# The density of HfTiB4 (P6/mmm) as a function of the strain along [0001] under uniaxial stress

The question is at which strain along [0001] under uniaxial stress the density of HfTiB4 (P6/mmm) reaches 8.10 g/cm³, to within 0.01 g/cm³. Calculations with VASP 6.6.1 at the PBEsol level are used to answer it. Calculations are, however, available only at 0, +1.2, +2.4 and +3.6 %, so the answer must be drawn from these settings alone.

The first run, at 0 %, gives 8.23 g/cm³. It is known that stretching a crystal usually lowers its density. As the result obtained so far is too high, the search moves accordingly to +1.2 %, where the value is 8.17 g/cm³. On a linear estimate, the target should be met at approximately +2.6 %. The closest setting on offer is +2.4 %, and there the result is 8.11 g/cm³. This agrees with the target of 8.10 g/cm³ to within the tolerance, and the search ends after three runs.